Biaxial strain in the (001) plane and the minimum direct gap of InP (zinc blende)

The task is to find the biaxial strain in the (001) plane that brings the minimum direct gap of InP (zinc blende) to 0.363 eV. A deviation of up to 0.010 eV is accepted. We use PBEsol in GPAW. The calculations can be done at -2, -1, 0, +1 and +2 % only.

A first run at 0 % gives 0.591 eV. The result exceeds the target. We need a second point to find the direction. At -1 % we get 0.602 eV. That step made things worse. The next run is on the other side, at +1 %, and gives 0.478 eV. A linear estimate from the last two runs points to about +2.9 %. We run the closest setting, +2 %, and get 0.370 eV. This is within the tolerance, and the search ends.